Goal: the strain along [010] under uniaxial stress at which the volume per atom of ZrSnSe2S2 (C2) reaches 33.13 Å³, within 0.02 Å³. Calculations with PET-OMat-S in UPET 0.3.1 answer this. At present, runs can be done only at -3, -1.5, 0, +1.5 and +3 %.

We start at -1.5 % and obtain 33.44 Å³. This is too high, and one run does not show which way to go, so a second run follows at +1.5 %. It gives 33.27 Å³. A straight line through the last two results meets the target at about +4.0 %, so we run at the nearest available setting, +3 %, and get 33.14 Å³. The result meets the target of 33.13 Å³ within tolerance, and the search is complete.